Finding the biaxial strain in the (001) plane at which Ga8SbAs6P (Pmm2) reaches a wanted band gap

At which biaxial strain in the (001) plane does the band gap of Ga8SbAs6P (Pmm2) reach 0.282 eV, within 0.010 eV? We answer this with PBEsol+D3(BJ) calculations in GPAW. Structural relaxation was done separately, with PBEsol. Runs can be performed at -2, -1, 0, +1 and +2 %, but not at any intermediate setting.

We start at 0 %, which gives 0.368 eV.

Too high so far. To see which way to move, we add a run at +1 %, giving 0.284 eV. The result falls within the tolerance, and no further runs are needed.